We look for the share of As replaced by P that brings the shear modulus of GaAs (zinc blende) to 43 GPa, with a tolerance of 1 GPa. The calculations use PBE as implemented in VASP. Runs are only possible at the following settings: 0, 25, 50, 75 and 100 %.

A first calculation at 50 % yields 46 GPa. Since the result is too high and the direction is not yet known, a second run at 75 % is needed. It yields 48 GPa. That step led away from the target. Trying 25 %, on the opposite side, gives 43 GPa. That is within the tolerance, so the search stops here.